The strain along [100] under uniaxial stress is sought at which SiGeO4 (Cmmm) has a minimum direct gap of 2.46 eV, with a tolerance of 0.01 eV. Calculations with PBE+D3 in CP2K decide the question. The set of permitted settings is restricted to -1.6, -0.8, 0, +0.8 and +1.6 %.

The search begins at −1.6 %, where the value obtained is 2.61 eV. An extreme setting was used first and gave a value above the target. The search is thus confined to the settings on the opposite side, of which −0.8 % is taken next. It yields 2.57 eV.

Assuming a straight line through the last two results, the target lies near +1.40 %. The run is made at the closest available setting, +1.6 %, and gives 2.46 eV. The tolerance is met, and no further runs are needed. The search took three runs.